# Target mean nearest-neighbour distance for ZnSe (zinc blende): search over strain along [001] under uniaxial stress

Task: find the strain along [001] under uniaxial stress at which the mean nearest-neighbour distance of ZnSe (zinc blende) reaches 2.4445 Å, within 0.0006 Å. Each run calculates the mean nearest-neighbour distance with PBEsol in VASP. The available settings are -3, -1.5, 0, +1.5 and +3 %. Runs at other settings are not possible.

A first run at 0 % yields 2.4413 Å.

With the value too low, the search moves toward +1.5 % because stretching a crystal usually moves its atoms apart. That run gives 2.4447 Å.

This is within the tolerance, so the search ends.